We search 9 crystals that contain zinc for a longitudinal speed of sound of 3.18 km/s, within 0.05 km/s, running r2SCAN in GPAW on a single candidate at each step.

The following table gives the mean atomic mass of the candidates, known before the search.

\begin{tabular}{lr}
\hline
candidate & mean atomic mass (u) \\
\hline
ZnCdSe2 (I-42d) & 84 \\
ZnTe (zinc blende) & 96 \\
ZnCd2Te3 (P3m1) & 112 \\
ZnRh (CsCl type) & 84 \\
LuZn (CsCl type) & 120 \\
HgZnTe2 (P3m1) & 130 \\
LiZnSb (half-Heusler) & 65 \\
Zn2Ge (antifluorite) & 68 \\
HfZn3Ga3 (R-3m) & 83 \\
\hline
\end{tabular}

Earlier results for crystals that contain zinc show that those with a higher mean atomic mass mostly have a lower longitudinal speed of sound. This guides the choice of the next candidate. First, we calculate LiZnSb and obtain 4.19 km/s. This is too high, so the next candidate has a higher mean atomic mass: ZnTe, at 96 u. It gives 3.87 km/s. Since the value is too high, the next choice is LuZn, with a higher mean atomic mass of 120 u. The calculation returns 3.78 km/s. To bring the result down toward the target, we choose a higher mean atomic mass: HgZnTe2 with 130 u, giving 3.15 km/s. With this result, the crystal matches the target, and the search finishes.